Calculations with PET-OMAD-S in UPET 0.3.1 are used to determine the share of Ga replaced by In at which AlGa4Sb5 (Cm) attains a lattice parameter c of 18.2073 Å, to within 0.0500 Å. Only the settings 0, 37.5, 62.5, 75 and 100 % are open to calculation, which means that the value in question has to be located within this fixed set.

We begin at 62.5 %, where the calculation gives 18.4481 Å.

The result exceeds the target. With only one run it is not yet known which way the setting should change, so a second run follows at 37.5 %, and it yields 18.2027 Å.

That is close enough to 18.2073 Å, so no further run is needed.

The setting that gives exactly 18.2073 Å lies, by interpolation between the runs, at about 38.0 %.